The question was at which pressure the volume per atom of W3MoS8 (Imm2) reaches 17.43 Å³, within 0.09 Å³. We answered it with r2SCAN+rVV10 calculations in VASP. Only the settings 0, 2, 4 and 8 GPa were available for the runs.

The search began at 4 GPa. The result was 16.93 Å³.

Because pressure lowers the volume per atom and the last result was too low, the next setting followed directly: 2 GPa. Its run gave 17.40 Å³.

The run at 2 GPa gave 17.40 Å³, which met the target of 17.43 Å³. The search took two runs.